The goal is an ionisation energy of 7.6 eV, within 0.2 eV, and the candidates are 11 films that contain tin. Calculations with HSE06 in VASP are done for one candidate at a time. All calculations used structures that had been relaxed beforehand with PBE. The table below lists the band gap of every candidate, taken from earlier calculations.

```
candidate          crystal structure                    film  band gap (eV)
MgSnAs2(110)                   I-42d                   8.7 Å            1.5
Mg6SiGeSn(100)                  Imm2                   9.2 Å            0.9
SnPb2Se2S(11-20)                P3m1                   8.6 Å            1.5
SnO2(001)                          –  8 Å, Sn at the surface            2.0
V2Sn3O10(001)                      –   8 Å, V at the surface            3.2
TiSnO4(100)                     Cmmm                  10.0 Å            2.5
SnPbTeS(010)                      Cm                   6.6 Å            0.8
SnPb2Te2Se(10-10)              P-3m1                   7.8 Å            1.1
Ge2SnTe2Se(11-20)               P3m1                   4.2 Å            1.3
Si2Sn3O10(001)                     –  8 Å, Si at the surface            1.9
SnS(010)                        Pnma                   6.0 Å            1.3
```

Among films that contain tin, a larger band gap has mostly gone together with a higher ionisation energy in earlier results, and the search uses this to choose the next candidate.

First, Mg6SiGeSn(100) is calculated, giving 4.0 eV.

That is too low. A candidate with a larger band gap is needed, so TiSnO4(100) (2.5 eV) comes next and gives 8.6 eV.

A linear estimate from the last two results places the target near a band gap of 2.2 eV. The closest remaining candidate is SnO2(001) (2.0 eV), which gives 7.7 eV.

That value is close enough to 7.6 eV, so this crystal is the one sought, found after three runs.